Goal: find the pressure at which the change in volume per atom of MnBi (NiAs type) reaches -6.7 %, within 0.3 %. We run MACE-MPA-0 calculations in MACE. The only settings we can calculate are 1.5, 3, 4.5 and 6 GPa.

Starting point 1.5 GPa. Result: -2.3 %.

The first run sits at an end of the available settings and comes out too high. That leaves settings on one side only. Next is 4.5 GPa, which gives -6.0 %.

The value moves toward the target but does not reach it, so we go further to 6 GPa: -7.6 %.

No setting meets the target. The neighbouring settings 4.5 GPa and 6 GPa bracket -6.7 %, yet both miss the tolerance. 4.5 GPa comes closest at -6.0 %, and linear interpolation puts the target near 5.2 GPa.

All runs so far appear here in order:

```
pressure (GPa),change in volume (%)
1.5,-2.3
4.5,-6.0
6,-7.6
```